# Finding the biaxial strain in the plane normal to [001] that gives Ca (fcc) its target volume per atom

At which biaxial strain in the plane normal to [001] does the volume per atom of Ca (fcc) come to 41.0 Å³, within 0.1 Å³? We answer this with PBEsol runs in the unnamed code. The setup allows runs at -1.5, -0.5, 0 and +2 % and at no other settings.

We start at 0 % and get 40.6 Å³. The value so far is too low. Since stretching a crystal usually gives it more volume, the next run moves to +2 %, which gives 41.0 Å³. That lies close enough to 41.0 Å³, and the search ends after two runs.